# Finding the share of Sb replaced by P that gives GaSb (zinc blende) the right lattice parameter a

Calculations with PBE in GPAW 26.7.0 are used to track down the share of Sb replaced by P at which the lattice parameter a of GaSb (zinc blende) comes to 5.8734 Å, allowing a margin of 0.0300 Å. Because runs can only be performed at 0, 25, 50, 75 and 100 %, the question comes down to choosing among these settings.

Starting at 25 %, the calculation returns 6.0437 Å.

The result lies above the target. To find out which way to go, a second run is made at 75 %, and it gives 5.7105 Å.

A straight line through the last two runs reaches the target at about 51 %. The nearest available setting is 50 %, which gives 5.8764 Å.

That falls inside the tolerance, which brings the search to a close.